## A screen of crystals that contain iron by Fermi velocity

This page records a search among 10 crystals that contain iron for a Fermi velocity of 4.2 ×10⁵ m/s (tolerance 0.1 ×10⁵ m/s). Each candidate was calculated individually with PBE as implemented in the unnamed plane-wave code. The table below lists the mean atomic mass of each candidate, which is already known.

```
candidate        mean atomic mass (u)
MnFe2Co (P2/m)                  56.39
FeCo2Ni (Pmm2)                  58.10
Fe2Ni (I4/mmm)                  56.79
FePt (R-3m)                    125.46
FeCoNi (P3m1)                   57.82
FeNi2 (I4/mmm)                  57.74
V2MnFe (P4/mmm)                 53.17
Fe2NiPt (P2/m)                  91.37
Fe3Si (Fm-3m)                   48.91
Fe3Sn (Fm-3m)                   71.56
```

In earlier results for crystals that contain iron, crystals with a higher mean atomic mass have mostly shown a higher Fermi velocity. This observation is used to choose among the candidates. The first candidate is FeCoNi, whose Fermi velocity comes out as 2.5 ×10⁵ m/s. To raise the result, a candidate with a higher mean atomic mass is needed. FePt, at 125.46 u, gives 4.3 ×10⁵ m/s. The result falls within the tolerance, so this crystal is the one that was looked for, and the search ends after two runs.